**Tuning the volume per atom of CuAu2Sn3 (C2/m) by biaxial strain in the (001) plane**

This memo reports a search for the biaxial strain in the (001) plane at which CuAu2Sn3 (C2/m) has a volume per atom of 22.748 Å³, to within 0.020 Å³. All runs use PBE in CP2K. Runs are available only at 0, +0.5, +1 and +1.5 %.

A first calculation at 0 % returns 22.621 Å³.

So far the value is too low, and stretching a crystal usually gives it more volume. On that basis +0.5 % is next. Outcome: 22.737 Å³. The result meets the target (22.748 Å³) within tolerance. Search complete.